Matching a required minimum direct gap within a set of crystals of space group C2

Using GPAW at the PBE+D3(BJ) level, I search 9 crystals of space group C2 for a minimum direct gap of 1.35 eV, with a tolerance of 0.10 eV, calculating one candidate at a time. Before these calculations, I relaxed the crystal structures with a different method, PBE. Each candidate's mean atomic mass is known in advance, as listed in the following table.

| candidate | mean atomic mass (u) |
|---|---|
| Al7As4P3 | 42 |
| K2Hg3Ge2Te8 | 123 |
| K2Hg3Ge2Se8 | 97 |
| Al2B3Sb5 | 70 |
| Al2B3As5 | 46 |
| K2Hg3Ge2S8 | 72 |
| SiGeO4 | 27 |
| AlGaN2O8 | 21 |
| Si2GeO6 | 25 |

Since earlier results for crystals of space group C2 mostly pair a higher mean atomic mass with a smaller minimum direct gap, I use the mean atomic mass to pick which candidate to try.

1. I start with K2Hg3Ge2Te8, whose minimum direct gap comes out as 0.70 eV.
2. Too low. A crystal with a lower mean atomic mass comes next, namely K2Hg3Ge2Se8 at 97 u, which gives 1.43 eV.

This crystal is the one sought, as its value is close enough to 1.35 eV to meet the tolerance.